The question here is at which biaxial strain in the (110) plane the maximum zone-centre phonon frequency without LO shift of TiRu (CsCl type) reaches 228.1 cm⁻¹, within 0.4 cm⁻¹, and we answer it with r2SCAN calculations in the unnamed plane-wave code. Keep in mind, though, that runs are possible at -1.6, -0.8, 0, +0.8 and +1.6 % and nowhere in between.

Beginning at +0.8 %, the result is 226.9 cm⁻¹. We're too low, and we need a second point to see the trend, so we run at 0 %. The result is 227.9 cm⁻¹. That is close enough, and with two runs made the search is finished.